## Identification of a crystal with a target band gap among crystals of four elements

Calculations with rSCAN in VASP are used to search 9 crystals of four elements for one with a band gap of 3.606 eV, within 0.100 eV. Only one candidate is calculated at a time. The crystal structures had been relaxed with r2SCAN before these calculations were made. The search is guided by the mean atomic mass, which is known for each candidate and given in the table below.

| candidate | mean atomic mass (u) |
|---|---|
| Ba2SrTi3O9 (Amm2) | 43.3 |
| Zr2Hf4P5C (Cm) | 88.6 |
| Be3InAs2P (P-6m2) | 46.1 |
| ZrNbPb2O6 (R3m) | 69.5 |
| SiGeP2O (P2_1) | 35.7 |
| ZrHfNbN3 (I4mm) | 67.4 |
| ZnSi2SnO6 (C2/c) | 33.6 |
| SrCaSn2O6 (Fm-3m) | 46.1 |
| Sr2SnPbO6 (Fm-3m) | 59.7 |

For crystals of four elements, earlier results indicate that the band gap is mostly smaller where the mean atomic mass is higher. This trend is used in choosing the next candidate. Zr2Hf4P5C is calculated first. The result is 0.000 eV. This is too low, so a crystal with a lower mean atomic mass is taken next: Ba2SrTi3O9, whose mean atomic mass is 43.3 u. It gives 2.397 eV. A value below the target calls for a crystal with a lower mean atomic mass. The choice falls on ZnSi2SnO6 (33.6 u), which yields 3.582 eV. Since the target of 3.606 eV is met within the tolerance, this crystal is taken as the answer.